## Picking one of the crystals of space group P-3m1 that contain palladium by its volume per atom

We look for a crystal with a volume per atom of 12.5 Å³, within 0.1 Å³. There are 12 crystals of space group P-3m1 that contain palladium to choose from. Each candidate is calculated on its own, with EAM in LAMMPS.

The mean atomic mass of each candidate is already known. It is listed below.

| candidate | mean atomic mass (u) |
|---|---|
| PdPt2 | 166 |
| FeNi4Pd | 66 |
| CuPd | 85 |
| Co6Pd | 66 |
| CoPd | 83 |
| Ni5Pd | 67 |
| Fe5Pd | 64 |
| CoNiPd | 75 |
| Cu2Pd | 78 |
| Fe3Co2Pd | 65 |
| Co3Pd2 | 78 |
| PdPt | 151 |

Which candidate comes next? For crystals of space group P-3m1 that contain palladium, earlier results help. A higher mean atomic mass there mostly means a larger volume per atom. We start with CoPd. Its volume per atom comes out as 13.2 Å³. The result is too high, so we go to a lower mean atomic mass. The next candidate is Fe5Pd (mean atomic mass 64 u). We get 12.5 Å³. This matches the target of 12.5 Å³. The search ends here.